We want the strain normal to the plane of WSeS (P-3m1) to come to -0.311 %, give or take 0.070 %, and we look for the biaxial strain in the (0001) plane that does this. Each run is a PBE+D3(BJ) calculation in VASP. We can only run the calculation at the following settings: -2, -1, +1 and +2 %.

We start at +2 % and obtain -0.678 %.
So far the result is too low. We know that a crystal that is stretched in a plane usually gets thinner across it, and this tells us which side to move to. The next setting is -1 %, and it gives 0.350 %.
From the last two runs, a straight line suggests +0.9 %. We take the nearest available setting, +1 %, and obtain -0.342 %.
Since this lies within the tolerance, we stop here.